For MgInAg2 (Heusler), we want the strain along [111] under uniaxial stress that gives a density of 7.81 g/cm³ within 0.01 g/cm³. Calculations with PBE in VASP settle this. Runs are possible only at the following settings: -4.5, -3, -1.5 and 0 %.

Our first run is at 0 %. It yields 7.60 g/cm³. The value so far is too low. Since stretching a crystal usually lowers its density, the next run uses -3 %, which gives 7.74 g/cm³. A straight line through the two latest results hits the target at about -4.5 %. The closest setting is -4.5 %, with a result of 7.81 g/cm³. This meets the target of 7.81 g/cm³ within the tolerance, so no further runs are needed. In total the search took three runs.